The task is to find the shear strain between [001] and [110] at which ZnTe (zinc blende) has a mean nearest-neighbour distance of 2.666 Å, to within 0.001 Å. The calculations use MACE-MPA-0 in MACE 0.3.16. Only the settings 0, +1.5, +3 and +4.5 % are available for runs.

The search begins at 0 %, with a result of 2.687 Å. The first result, taken at an end of the range, was too high. This leaves only one direction open. Running with +1.5 % gives 2.679 Å. Fitting a straight line to the last two results puts the target near +3.9 %. The run at +4.5 %, the nearest setting, gives 2.665 Å. This meets the target of 2.666 Å within the tolerance, and the search stops.